### Tuning the lattice parameter c of ZnH6C2 (P2_1/c) by pressure

This entry seeks the pressure at which ZnH6C2 (P2_1/c) has a lattice parameter c of 7.247 Å. A deviation of 0.020 Å is accepted. The runs use HSE06+D3 in VASP. The permitted settings are 1, 2, 3 and 4 GPa. Runs at other settings are not possible.

The first run, at 4 GPa, gives 6.827 Å. The result up to now is too low. The relevant fact is that pressure usually shortens the lattice parameters. This points toward 3 GPa. At 3 GPa the value is 6.932 Å.

The direction was right, the step too short. A run at 2 GPa goes further. The result is 7.067 Å. A straight line through the two latest points reaches the target at roughly 0.7 GPa. The setting 1 GPa comes closest. The run there gives 7.250 Å. This lies within the tolerance, and the search ends.

Table of runs, in order of calculation:

| pressure (GPa) | c (Å) |
|---|---|
| 4 | 6.827 |
| 3 | 6.932 |
| 2 | 7.067 |
| 1 | 7.250 |